We search 11 films with (11-20) faces for an ionisation energy of 5.413 eV, allowing a tolerance of 0.040 eV. Each candidate is treated individually with VASP 6.6.1 at the HSE06 level. The crystal structures entering these calculations had been optimized with PBE. Earlier calculations provide the band gap for every candidate, as summarised in the following table.

```
candidate         crystal structure             film  band gap (eV)
GaAlSb2(11-20)                  R3m            6.6 Å          0.596
Ba2ScTaS6(11-20)                R-3            7.1 Å          2.337
HgCdSe2(11-20)                 P3m1            6.6 Å          2.119
AlInP2(11-20)                   R3m           16.2 Å          1.910
HfAl2PbO6(11-20)              P-3m1            3.5 Å          3.799
InAlN2(11-20)                  P3m1            8.3 Å          2.013
ZnTe(11-20)                wurtzite           10.9 Å          2.691
AlInSbAs(11-20)                 R3m            8.8 Å          1.547
In2SbP(11-20)                  P3m1            6.7 Å          1.301
InSb(11-20)                wurtzite            4.7 Å          1.994
SiGe(11-20)                   P-3m1  5.9 Å, H-capped          2.645
```

Within films with (11-20) faces, a larger band gap has mostly been found together with a higher ionisation energy in previous results, and this observation informs which candidate is examined next.

For the first candidate, InAlN2(11-20), the calculation yields 5.981 eV. The value lies above the target. The next candidate, GaAlSb2(11-20), has a smaller band gap of 0.596 eV and gives 5.146 eV. From a straight line through the last two results, a band gap of about 1.049 eV is expected to meet the target. The remaining candidate nearest to this is In2SbP(11-20), at 1.301 eV, giving 5.400 eV. With this result, the desired crystal has been found after three runs in total.